The question addressed here was at which biaxial strain in the (001) plane the band gap of GeSnO2 (P4mm) would equal 0.678 eV to within 0.030 eV. It was answered with rVV10 calculations in the unnamed code. The grid of settings comprised -4.5, -3, -1.5 and 0 % only.

At 0 %, the initial calculation yielded 0.945 eV. The starting run was made at the end of the available range, and its value was too high. Only settings on one side were left, and −1.5 % was tried next. It gave 0.781 eV.

From the last two points, a linear estimate put the target at roughly −2.4 %. The closest setting, −3 %, was used next and gave 0.610 eV. The search ended without a suitable setting. The results for the neighbouring settings −3 % and −1.5 % bracketed the target of 0.678 eV, yet both lay outside the tolerance. Of the two, −3 % came closest, giving 0.610 eV, and a straight line between them reached the target at roughly −2.4 %.